### Tuning the minimum direct gap of Mg3BN3 (P4/mmm) by strain along [001] under uniaxial stress

The question is at which strain along [001] under uniaxial stress the minimum direct gap of Mg3BN3 (P4/mmm) reaches 0.980 eV, within 0.007 eV. We answer it with MS1 calculations in VASP 6.6.1. The runs can only be carried out at the following settings: 0, +0.5, +1 and +1.5 %.

The starting point is 0 %, with a result of 0.838 eV.

The first run used a setting at one end of the available range, and its result came out too low. Only settings on one side are left to try, so the next run uses +1 %. It gives 0.934 eV.

Drawing a straight line through the last two results, we expect the target near +1.48 %. The closest setting we can use is +1.5 %. It gives 0.977 eV.

The target is reached within the tolerance after three runs, and the search is complete.